## Target bulk modulus of TlBiS2 (R-3m): search over pressure

The bulk modulus of TlBiS2 (R-3m) is to reach 72.9 GPa, within 1.0 GPa, by choice of the pressure. Runs use PBEsol in VASP. Calculations can be run at 0, 2, 4 and 6 GPa only.

The first run, at 2 GPa, gives 56.7 GPa. The result lies below the target, and a single run gives no direction. The run at 6 GPa gives 72.7 GPa. That is close enough to the target, so the search stops here.